The aim is a minimum direct gap of 5.20 eV (tolerance 0.01 eV) for SiC (wurtzite), to be reached by varying the pressure. Calculations use G0W0@PBE in VASP. Prior relaxation of the structures used PBEsol. No setting other than 0, 5, 10 and 20 GPa can be sampled.

The first run, at 0 GPa, gives 4.99 eV.

The opening run at the edge of the range produced a value that is too low. With one side excluded, the search continues at 10 GPa, which yields 5.10 eV.

From a straight line through the last two runs, the target lies near 19.1 GPa. Running at the nearest setting, 20 GPa, yields 5.19 eV.

This lies within the tolerance, and the search ends after three runs.

The complete sequence of runs is given in the table below.

| pressure (GPa) | minimum direct gap (eV) |
|---|---|
| 0 | 4.99 |
| 10 | 5.10 |
| 20 | 5.19 |